### Finding the strain along [100] under uniaxial stress that gives Ba2TiNbO6 (P4/mmm) a chosen volume per atom

For Ba2TiNbO6 (P4/mmm) I look for the strain along [100] under uniaxial stress at which the volume per atom comes to 13.88 Å³, within 0.01 Å³, using SevenNet-0 calculations in SevenNet. My calculations are limited to the following settings: -2, -1, 0, +1 and +2 %.

To start, I take 0 % and get 13.79 Å³.
I have a value that is too low. Because stretching a crystal usually gives it more volume, the next setting to try is +1 %, and it yields 13.86 Å³.
That moved in the right direction, though not far enough. The next run is at +2 %, further on, and gives 13.92 Å³.
The search stops here without success. The results for +1 % and +2 % enclose 13.88 Å³, but both fall outside the tolerance. Of the two, +1 % comes closest with 13.86 Å³. A linear estimate between them gives about +1.3 %.

All the runs I went through are set out below in the order in which they were done.

| strain (%) | volume per atom (Å³) |
|---|---|
| 0 | 13.79 |
| 1 | 13.86 |
| 2 | 13.92 |